A crystal with a target density among crystals of two elements

Which of 9 crystals of two elements has a density of 2.04 g/cm³, within 0.20 g/cm³? I calculated the density for one candidate at a time, using PBE in VASP 6.6.1.

Each candidate's mean atomic mass is known beforehand and listed here.

```
candidate    structure  mean atomic mass (u)
Be7B             P-43m                  9.24
Ca3O            P4/mmm                 34.06
Ge4S             P-6m2                 64.52
Na2Zr      cubic Laves                 45.73
KP5             P6/mmm                 32.33
Zr3Mn       Cu3Au type                 82.15
ZrB               Pmmm                 51.02
LuBe4            Im-3m                 42.20
TaSi3       Cu3Au type                 66.30
```

In earlier results for crystals of two elements, the density was mostly higher where the mean atomic mass was higher. I took this as the guide for the search.

For Zr3Mn, the first candidate, the result is 6.89 g/cm³. The result is above the target, so I took Ca3O, with a lower mean atomic mass of 34.06 u. It gives 2.03 g/cm³. This is the crystal in question. The search is finished after two runs.